Using VASP 6.6.1 at the PBEsol level, I search 16 crystals of space group P3m1 for a mean nearest-neighbour distance of 2.5613 Å, with a tolerance of 0.0300 Å, calculating one candidate at a time. The mean atomic mass is already known for every candidate and is listed below.

```
candidate      mean atomic mass (u)
Ca4AlGa3Si4H4                    32
CdCu2O3                          48
MgZn4CdO6                        41
Mn4Hg2TeSe5                      95
SiGe11                           69
In5BP2N4                         59
Hg6Te2Se3S                      144
Al7Si7Ge2                        33
In2NiAu                         121
Hg3SeS2                         124
YAl4BN6                          24
Cu2AsBr                          70
Zn6Cd2Se3S5                      63
CoNi2Ir3Si3                      93
MgS                              28
ZnGeAsP                          61
```

I guide the selection by a trend seen in earlier results for crystals of space group P3m1: a higher mean atomic mass mostly comes with a larger mean nearest-neighbour distance.

I begin with MgZn4CdO6 and find a mean nearest-neighbour distance of 1.9853 Å. Too low. A crystal with a higher mean atomic mass comes next, namely In2NiAu at 121 u, which gives 2.6416 Å. With the result above the target, I move to Mn4Hg2TeSe5, whose mean atomic mass of 95 u is lower. The calculation gives 2.5615 Å. This crystal is the one sought, as its value is close enough to 2.5613 Å to meet the tolerance.